For WSnO5 (Amm2), we look for the biaxial strain in the (010) plane at which the mean nearest-neighbour distance comes to 1.944 Å within 0.002 Å. All runs use MACE-MPA-0 and are done in MACE. Runs can be done at -2, -1, 0, +1 and +2 %, but not at any setting in between or beyond.

The search begins at +1 %, with a result of 1.935 Å. So far the value is too low. Since stretching a crystal usually moves its atoms apart, the next setting to try is +2 %, which gives 1.945 Å. That meets the target of 1.944 Å. The search is complete after two runs. If we interpolate between the runs, the value of exactly 1.944 Å falls at about +1.90 %.